LDA calculations in CP2K are used to find the biaxial strain in the (001) plane at which GaP (zinc blende) has a mean nearest-neighbour distance of 2.348 Å, to within 0.001 Å. Runs are limited to -1, 0, +1 and +2 %.

The first run, at 0 %, gives 2.339 Å.

Current value: too low. It is known that stretching a crystal usually moves its atoms apart. This points to +1 % as the next setting, and it gives 2.348 Å. That lies close enough to the target of 2.348 Å, and the search stops here after two runs.